At which pressure does the mean nearest-neighbour distance of Sr2TiSnO6 (Fm-3m) come to 2.134 Å, within 0.001 Å? Calculations with PBE in Quantum ESPRESSO answer this. Calculations can be run only at the following settings: 0, 1.5, 3, 4.5 and 6 GPa.

The first run, at 0 GPa, gives 2.149 Å. With the result too high, the choice of the next setting follows from the fact that pressure usually brings the atoms closer together. Running 3 GPa gives 2.136 Å. The last step went the right way but not far enough, so the next run is at 4.5 GPa, further on. It gives 2.130 Å. The target of 2.134 Å falls between the results of neighbouring settings 3 GPa and 4.5 GPa. Neither of these is within the tolerance, and there is no setting in between, so the search stops here. The closer of the two is 3 GPa, with 2.136 Å. On a straight line between the two results, 2.134 Å would be reached at about 3.5 GPa.

The runs discussed so far are summarized below, in the sequence in which they were performed.

```
pressure (GPa)  mean nearest-neighbour distance (Å)
0                                             2.149
3                                             2.136
4.5                                           2.130
```